### A wanted electron affinity for NaF (rock salt), reached by changing the thickness of a film with (001) faces

At which thickness of a film with (001) faces does the electron affinity of NaF (rock salt) come to 1.34 eV? The tolerance is 0.01 eV. Runs are done with PW91 in VASP. Calculations can be done for 4.7, 7, 9.4 and 11.7 Å and for no other settings.

First setting 7 Å. The value comes out as 1.26 eV. This is too low. One run does not show which way to go, so a second run is made at 4.7 Å. It gives 1.34 eV. This is close enough. The search is complete after two runs.